The question: which of 11 crystals of two elements has an elastic constant C13 of 68 GPa, within 2 GPa? We calculate the elastic constant C13 with PET-MAD-S 1.6+D3(BJ) in UPET, one candidate at a time.

From earlier calculations we already know the mean nearest-neighbour distance of each candidate:

| candidate | structure | mean nearest-neighbour distance (Å) |
|---|---|---|
| ZrO2 | P4_2/nmc | 2.07 |
| InP | wurtzite | 2.54 |
| MgI2 | R-3m | 2.91 |
| SiSe2 | I-42d | 2.29 |
| TaAs | I4_1md | 2.60 |
| Sb2Te3 | R-3m | 3.02 |
| SnS2 | CdI2 type | 2.57 |
| HfO2 | P4_2/nmc | 2.06 |
| AuBr | P4_2/ncm | 2.48 |
| Sb2S3 | R-3m | 2.70 |
| InSb | wurtzite | 2.82 |

The choice is guided by earlier results for crystals of two elements, in which those with a larger mean nearest-neighbour distance mostly have a lower elastic constant C13.

1. Our first calculation, for InSb, gives 25 GPa.
2. Too low, so we move to a smaller mean nearest-neighbour distance and try SiSe2 (2.29 Å), which gives 29 GPa.
3. That is too low, so next we take a crystal with a smaller mean nearest-neighbour distance: HfO2, whose mean nearest-neighbour distance is 2.06 Å. It gives 67 GPa.

Close enough to 68 GPa. This crystal is the one we were after.